For HfWO5 (I4mm) I look for the pressure that brings the volume per atom to 18.89 Å³ within 0.04 Å³. The runs are PBE calculations done in VASP. For this question I am restricted to runs at 0, 1.5, 3, 4.5 and 6 GPa.

The first run, at 0 GPa, gives 19.58 Å³.

Because pressure lowers the volume per atom, a value that is too high tells me which side to search. I choose 3 GPa and obtain 19.13 Å³.

On a straight line through the last two runs the target lies at about 4.6 GPa, so I go to 4.5 GPa, the nearest setting on offer. It gives 18.91 Å³.

This is within the tolerance, so I stop here.